## Searching tantalum-doped crystals for a target substitution energy

Goal of this workflow: among 11 tantalum-doped crystals, find one whose substitution energy is within 0.1 eV of 2.1 eV. The candidates are calculated one at a time in the unnamed code at the r2SCAN+D3(BJ) level.

From earlier calculations, the change in volume per atom of every candidate is already known:

| candidate | crystal structure | defect | change in volume (%) |
|---|---|---|---|
| TiSe2 | R-3m | Ta-doped, cell of 36 atoms | 0.0 |
| W4Te3S5 | Cm | Ta-doped, cell of 24 atoms | 0.4 |
| Mo4Te3S5 | P3m1 | Ta-doped, cell of 48 atoms | 0.0 |
| NbS3 | P-1 | Ta-doped, cell of 32 atoms | 0.0 |
| Hf5NbC6 | P-3m1 | Ta-doped, cell of 48 atoms | -0.1 |
| HfTe2 | CdI2 type | Ta-doped, cell of 27 atoms | -1.9 |
| TiTe2 | CdI2 type | Ta-doped, cell of 27 atoms | 0.3 |
| Ba3Nb2O8 | R-3m | Ta-doped, cell of 26 atoms | 0.1 |
| HfNbSnS6 | P3m1 | Ta-doped, cell of 36 atoms | -1.4 |
| Zr2TiSe4S2 | P3m1 | Ta-doped, cell of 36 atoms | -1.6 |
| Hf3Te2S4 | P3m1 | Ta-doped, cell of 36 atoms | -1.3 |

The search draws on a trend seen in earlier results for tantalum-doped crystals: a larger change in volume per atom mostly comes with a lower substitution energy.

1. We start with Ta-doped Zr2TiSe4S2, which gives 1.9 eV.
2. Too low, so we pick a candidate with a smaller change in volume per atom. Ta-doped HfTe2 has -1.9 % and gives 2.1 eV.

That matches 2.1 eV within the tolerance, so this crystal is the one, found after two runs.